Which of 8 crystals that contain manganese has a Debye temperature of 167 K, within 9 K? We answer this by calculating the Debye temperature with PET-OMat-S+D3(BJ) in UPET 0.3.1, one candidate after the other.

Earlier calculations have already provided the mean nearest-neighbour distance of these candidates. They are listed here.

```
candidate   structure  mean nearest-neighbour distance (Å)
Cs2MnH3F3        Fmm2                               2.0482
Mn3HgSeS3          Pm                               2.4392
RbKMn2F6        Fm-3m                               2.3064
MnZnTe2            Cm                               2.6554
MnCdTe2            Cm                               2.7271
Ca2TiMn2O8       C2/m                               1.9732
MgMnTe2        Pmn2_1                               2.7183
MnHgTe2            Cm                               2.7203
```

For crystals that contain manganese, earlier results suggest that the Debye temperature is mostly lower when the mean nearest-neighbour distance is larger. The choice of candidates follows this trend. The first candidate is MnCdTe2, and its Debye temperature comes out as 143 K. Since the value is too low, we pick MnZnTe2, whose mean nearest-neighbour distance is smaller at 2.6554 Å. The calculation gives 164 K. This is the crystal the search was looking for.